### Al2CuAg (R3m): density against biaxial strain in the (11-20) plane

Calculations with PBE in VASP are used to find a suitable biaxial strain in the (11-20) plane for Al2CuAg (R3m). The target is a density of 6.06 g/cm³. The tolerance is 0.01 g/cm³. Only the settings -2, -1, 0, +1 and +2 % are available for runs.

The first run is at 0 %. It gives 6.00 g/cm³. The current value is too low. It is known that stretching a crystal usually lowers its density. The search therefore moves to −2 %, which gives 6.10 g/cm³.

A linear estimate from the last two runs puts the target near −1.2 %. The closest setting that can be used is −1 %. It gives 6.06 g/cm³. The result is close enough to the target. The search finishes after three runs.